To find the pressure that gives BaF2 (fluorite) a band gap of 7.053 eV (within 0.020 eV), I ran VASP with PBEsol at several settings. We can only run it at 0, 2, 4, 6 and 8 GPa.

First I tried 0 GPa. The result was 6.829 eV. The value from the first run was too low, and that run already used an extreme setting. So the search can only go one way. 4 GPa comes next and gives 7.055 eV. This lies within the tolerance of the target. The search took two runs. Interpolating between runs, exactly 7.053 eV would be reached at about 3.96 GPa.